The task is to find the biaxial strain in the (001) plane at which Zr2Ni (I4/mcm) has a density of 7.440 g/cm³, within 0.010 g/cm³, using EAM in LAMMPS 22 Jul 2025. Calculations are available only at the following settings: -2.4, -1.2, 0, +1.2 and +2.4 %.

The first run, at -2.4 %, gives 7.636 g/cm³. The result is too high, and because stretching a crystal usually lowers its density, the next setting is -1.2 %. It yields 7.574 g/cm³. A straight line through the two latest runs gives about +1.4 %. Rounded to the nearest setting, +1.2 %, the run yields 7.433 g/cm³. This is within the tolerance, which ends the search after three runs.

The table lists each of these runs in sequence.

```
strain (%)  density (g/cm³)
-2.4                  7.636
-1.2                  7.574
1.2                   7.433
```